For Zn8Se3S5 (P3m1) we are looking for the strain along [1-100] under uniaxial stress that gives a mean nearest-neighbour distance of 2.3625 Å, with a tolerance of 0.0004 Å. The calculations use Stillinger-Weber in LAMMPS 22 Jul 2025. The settings we can run are -2, -1, 0, +1 and +2 %, and those are the only ones available to us.

At +1 %, our first calculation comes out at 2.3695 Å. The value so far is too high. We know that stretching a crystal usually moves its atoms apart, so the next setting should be on the side this points to. That is -1 %, and it gives 2.3655 Å. A straight line through the two most recent points crosses the target at about -2.5 %. Running at the nearest setting, -2 %, gives 2.3623 Å. That is within the tolerance, and the search stops after three runs.

Laid out in order, the runs look like this.

| strain (%) | mean nearest-neighbour distance (Å) |
|---|---|
| 1 | 2.3695 |
| -1 | 2.3655 |
| -2 | 2.3623 |